Which strain along [100] under uniaxial stress gives GaTlTeSe (Fmmm) a band gap of 0.50 eV? The tolerance is 0.01 eV. Runs with PBE in VASP 6.6.1 settle this. The permitted settings are -2, -1, 0, +1 and +2 %. Runs at other settings are not possible.

Starting at 0 % gives a value of 0.48 eV.

This falls short of the target. A second setting is tried to see the trend. At +1 % the result is 0.50 eV. This is close enough to the target. No further runs are needed.